Screening crystals of space group Cm by band gap

Among 12 crystals of space group Cm, we want one whose band gap is 0.72 eV, within 0.08 eV. The band gap comes from vdW-DF-cx calculations in SIESTA, one crystal at a time. Before these calculations, the structures were relaxed with a different method, r2SCAN. The mean atomic mass of each candidate is already known. It is listed below.

| candidate | mean atomic mass (u) |
|---|---|
| NbMoSi3C5 | 33.3 |
| Zr3Hf4TiO4 | 91.6 |
| Cd7Te3Se3S | 102.8 |
| YScC3N6 | 23.1 |
| Si5GeSnC5 | 32.7 |
| Sc3AlIn2N6 | 39.6 |
| Hf2WMoO10 | 56.9 |
| Al5InN6 | 27.8 |
| ScAlN2 | 25.0 |
| LuScC3N6 | 30.9 |
| ScInN2 | 46.9 |
| Ta3NbC5 | 77.3 |

We use a trend from earlier results. In crystals of space group Cm, a higher mean atomic mass usually comes with a smaller band gap. The search begins with Si5GeSnC5, which gives 0.00 eV. The result is too low. Next comes a crystal with a lower mean atomic mass. We take ScAlN2 (25.0 u) and get 0.73 eV. This matches the target of 0.72 eV. The search ends here.